The 14 crystals that contain gallium considered here are calculated one at a time with PBEsol in VASP 6.6.1, until one gives a formation energy of −0.71 eV/atom within 0.02 eV/atom. The table below lists the volume per atom for each candidate, taken from earlier calculations.

| candidate | volume per atom (Å³) |
|---|---|
| GaCoO3 (cubic perovskite) | 9.7 |
| Al2GaIn3As6 (P-4m2) | 25.4 |
| AlGa3Ag4Te8 (C2) | 29.8 |
| Al3Ga2Sb2As3 (Cm) | 25.1 |
| Ga4In2Sb3AsP2 (P1) | 26.3 |
| GaIn2BiSb2 (Imm2) | 33.7 |
| Ga3As2N (P3m1) | 18.8 |
| GaCdPd10As2 (Pmmm) | 15.5 |
| Ga8As4P3N (R3m) | 20.1 |
| Y2Ga3InN6 (P31m) | 14.2 |
| HfGa2 (P6/mmm) | 16.9 |
| NbGaSe2O2 (Cmmm) | 16.2 |
| Ga2SeS (Pmn2_1) | 23.6 |
| AlGaIn2Sb2As2 (Pc) | 28.6 |

Within crystals that contain gallium, earlier work shows that a higher formation energy is mostly found together with a larger volume per atom, and candidates are chosen accordingly. The first candidate is AlGa3Ag4Te8, with a formation energy of −0.24 eV/atom. The value lies above the target, so Ga8As4P3N, whose volume per atom of 20.1 Å³ is smaller, is calculated next, giving −0.26 eV/atom. With the result above the target, GaCoO3 follows, having a volume per atom of 9.7 Å³, which is smaller. Its result is −0.72 eV/atom. That result is within the tolerance, and this crystal is therefore the one sought.